## Which of the crystals that contain caesium has the wanted Young's modulus

The search covers 10 crystals that contain caesium and seeks a Young's modulus of 27 GPa, within 1 GPa. Each step is one PET-OMAD-S calculation in UPET 0.3.1.

Earlier calculations give the volume per atom of each candidate:

```
candidate   structure  volume per atom (Å³)
Cs2CdSnCl6     P4/mmm                30.816
CsPbICl2       P4/mmm                39.723
Cs2SnI6         Fm-3m                42.620
CsCdIBr2       P4/mmm                35.559
CsCaIBr2       P4/mmm                38.817
Cs2AgAsBr6      Fm-3m                31.688
Cs2CdPbBr6     P4/mmm                36.843
Cs4I3Br         Im-3m                43.911
Cs2AuPCl6      P4/mmm                26.550
Cs3I2Br          C2/m                43.159
```

Since earlier results for crystals that contain caesium mostly pair a larger volume per atom with a lower Young's modulus, the search is guided by the volume per atom. The first candidate is Cs3I2Br. Its Young's modulus comes out as 19 GPa. The value falls short of the target, so the choice moves to a smaller volume per atom. Cs2CdPbBr6 (36.843 Å³) gives 24 GPa. A straight line through the last two results puts the target at a volume per atom of about 33.053 Å³. Of those left, Cs2AgAsBr6 (31.688 Å³) is nearest and gives 27 GPa. With this result the target 27 GPa is met, and this crystal is the answer.